At which pressure does the lattice parameter a of ZnSnO3 (R32) come to 5.2591 Å, within 0.0060 Å? Runs with PBE+D3(BJ) in CP2K were made to find out. No runs were possible between or beyond the listed settings, which were 0, 5, 10 and 15 GPa.

At 0 GPa, the first run gave 5.3459 Å. With the value so far too high, the search moved to the side indicated by the physics, because pressure usually shortens the lattice parameters. The run at 5 GPa gave 5.2995 Å. A linear estimate from the last two runs put the target at about 9.4 GPa. The run was made at 10 GPa, the nearest available, and gave 5.2597 Å. This was within the tolerance, and the search ended after three runs.